## Dependence of the density of states near the Fermi level of TiVGe2 (Pmm2) on share of Ge replaced by Si

This search determines the share of Ge replaced by Si that brings the density of states near the Fermi level of TiVGe2 (Pmm2) to 0.708 states/eV per atom (tolerance 0.004 states/eV per atom). Each run is a PBEsol calculation in VASP 6.6.1. Runs are available only at 0, 25, 50, 75 and 100 %.

Run 1 at 75 %: 0.646 states/eV per atom.

Since the result lies below the target and the direction of change is not yet known, a second run follows at 50 %: 0.676 states/eV per atom.

A linear estimate from the last two runs puts the target near 23 %. The closest setting available is 25 %, and it yields 0.691 states/eV per atom.

Moving on in the same direction to 0 % gives 0.711 states/eV per atom.

The search is complete after four runs, since this value is within the tolerance.